**Finding the right maximum zone-centre phonon frequency without LO shift among crystals that contain sulfur**

Which of 12 crystals that contain sulfur had a maximum zone-centre phonon frequency without LO shift of 236.25 cm⁻¹, within 8.00 cm⁻¹? The maximum zone-centre phonon frequency without LO shift was calculated for one candidate at a time with PET-MAD-S 1.6+D3(BJ) in UPET 0.3.1.

Before the search, the mean atomic mass was on hand for all candidates:

| candidate | structure | mean atomic mass (u) |
|---|---|---|
| Sn3Se2S4 | C2/m | 71.4 |
| SnSeS | P3m1 | 76.6 |
| Zn2Cd2SeS3 | Pmm2 | 66.3 |
| Cd2HgTe2S | Imm2 | 118.8 |
| Zn2Hg2SeS3 | R3m | 88.4 |
| Cu2WSe2S2 | Cmm2 | 76.1 |
| Zn2Cd2SeS3 | R3m | 66.3 |
| Sb4Te3Se2S | Cm | 106.0 |
| Hf4SeS7 | P3m1 | 84.8 |
| Bi3SbS6 | R3m | 94.1 |
| ZnAlInS4 | I-4 | 47.9 |
| Ga3In5Se6S2 | P3m1 | 82.6 |

The choice of candidates drew on a pattern seen earlier in crystals that contain sulfur: where the mean atomic mass was higher, the maximum zone-centre phonon frequency without LO shift was mostly lower. Hf4SeS7 was calculated first. Its maximum zone-centre phonon frequency without LO shift came to 328.48 cm⁻¹. With the result too high, the next pick was Cd2HgTe2S, whose mean atomic mass was higher at 118.8 u. It gave 235.74 cm⁻¹. The match was close enough to 236.25 cm⁻¹, and the search among the crystals ended with this one.